The question is which of 11 crystals of space group Pm has a bulk modulus of 32.77 GPa, within 1.00 GPa. The bulk modulus is calculated with PBE+D3(BJ) in VASP, one candidate at a time.

Earlier calculations supply the volume per atom of the candidates, which the table below collects.

```
candidate   volume per atom (Å³)
ZrPtSe2S2                   20.9
HfPtSe2S2                   20.9
GaIn3TeSe3                  29.4
HfPtSe3S                    21.4
ScNbP2Cl2                   18.1
NbInP2Br2                   24.7
Al4Se3S                     23.8
TiPtSe2S2                   19.4
Mo4TeSe7                    20.3
Al4Te2SeS                   26.7
W2Mo2SeS7                   17.6
```

In crystals of space group Pm, as earlier results show, the bulk modulus mostly falls as the volume per atom rises, being lower where the volume per atom is larger, and the choice follows this. First, HfPtSe2S2 is calculated, giving 41.78 GPa. Since the result is too high, Al4Se3S is taken next, with its larger volume per atom of 23.8 Å³. It gives 31.10 GPa. Since the result is too low, HfPtSe3S is taken next, with its smaller volume per atom of 21.4 Å³. It gives 33.46 GPa. The crystal sought is thus found, its value meeting the target of 32.77 GPa within the tolerance.